## Search over biaxial strain in the (0001) plane for a chosen in-plane stress of NaNO3 (R-3c)

The in-plane stress of NaNO3 (R-3c) was to be brought to 0.8 GPa, within 0.2 GPa, by choosing the biaxial strain in the (0001) plane. Each run used PET-OMAD-S in UPET. Runs were possible only at -2.4, -1.2, +1.2 and +2.4 %.

The search started at -1.2 %, which gave -0.8 GPa. The last value came out too low. As more stretching needs more tensile stress, the appropriate side was clear, and +1.2 % produced 0.7 GPa. This was within the tolerance, and the search for 0.8 GPa ended after two runs.